For ZnTe (wurtzite), the thickness of a film with (10-10) faces is to be found at which the ionisation energy comes to 5.16 eV, with a tolerance of 0.01 eV. The runs are done with PBEsol in VASP 6.6.1. Runs can be performed at the following settings only: 3.7, 7.4, 11.1 and 14.8 Å.

First, 3.7 Å is tried. This gives 5.38 eV. Too high a value was returned by the first run, made at an extreme setting. This left settings on a single side, of which 11.1 Å was taken next. It gave 5.17 eV. With this, the target of 5.16 eV is met within the tolerance, and the search is ended.